Searching crystals that contain iron for a target Debye temperature

We look among 15 crystals that contain iron for a Debye temperature of 461.19 K, within 7.00 K. The Debye temperature is computed for a single candidate at a time, using SevenNet-l3i5 in SevenNet.

Past calculations have worked out the mean nearest-neighbour distance for each of these crystals. The table below collects them.

```
candidate     structure  mean nearest-neighbour distance (Å)
Cr2FeCoMo2B4       P2/m                                2.079
FeCoNi3Pd3        P-4m2                                2.568
Ti2FeNiO6            R3                                1.920
FeCoNiPd           P2/m                                2.575
MnFeNi3Pt3        P-4m2                                2.558
FeRuSiP              Pm                                2.310
GaInFeO4            R3m                                2.023
Fe7Ni             Fm-3m                                2.542
Fe2NiRu            P2/m                                2.517
MnFeCo3Ni3         P4mm                                2.456
MnFe6Co            Amm2                                2.422
MnFeNi2           P-6m2                                2.443
Fe2CoNi            P2/m                                2.506
FePdSn2          P6/mmm                                2.730
FeCo2Pt            P2/m                                2.589
```

Earlier results for crystals that contain iron show a pattern. Those with a larger mean nearest-neighbour distance mostly have a lower Debye temperature. This guides the choice of the next candidate.

For Fe2CoNi, the first candidate, the Debye temperature is 442.32 K.

That falls short. Next is MnFeNi2, whose mean nearest-neighbour distance is smaller at 2.443 Å. The calculation yields 469.69 K.

A linear estimate points to a mean nearest-neighbour distance near 2.463 Å. The nearest remaining candidate is MnFeCo3Ni3, with 2.456 Å. Its result is 449.09 K.

The search ends here without a match. Going by the results so far and the rule behind the search, the wanted crystal should have a mean nearest-neighbour distance between 2.443 Å and 2.456 Å. None of the untried candidates falls in that range. The closest result came from MnFeNi2, at 469.69 K.